# Searching crystals that contain zirconium for a target maximum instantaneous d-shell moment

This search goes through 12 crystals that contain zirconium one at a time, calculating the maximum instantaneous d-shell moment with PBEsol+DMFT in w2dynamics, until one reaches 1.62 μB within 0.03 μB. All structures were relaxed with r2SCAN before these calculations. The DMFT results are for the paramagnetic state at 600 K.

The maximum lasting d-shell moment of each candidate is already known from earlier calculations:

| candidate | structure | max. lasting moment of a d shell (μB) |
|---|---|---|
| ZrTi3C4 | Cmmm | 0.000 |
| ZrPdSn | half-Heusler | 0.019 |
| ZrNbCN | R3m | 0.077 |
| ZrTi3N4 | I4/mmm | 0.108 |
| Zr2RuN3 | P-3m1 | 0.000 |
| ZrTi3N4 | Pmmm | 0.114 |
| Zr2Ni | I4/mcm | 0.032 |
| ZrHf2TiO2 | C2/m | 0.071 |
| ZrTiGe | P-62m | 0.147 |
| ZrVW2N2 | Amm2 | 0.195 |
| ZrPdSi | P-62m | 0.006 |
| MgZrTiO5 | Cmc2_1 | 0.000 |

Among earlier results for crystals that contain zirconium, those with a larger maximum lasting d-shell moment mostly have a larger maximum instantaneous d-shell moment, which guides the choice here. The first candidate is ZrTi3N4 (Pmmm), with a maximum instantaneous d-shell moment of 1.44 μB. Too low. A larger maximum lasting d-shell moment should help, so ZrTiGe (0.147 μB) comes next, giving 1.64 μB. So ZrTiGe is the answer, at 1.64 μB, found in two runs.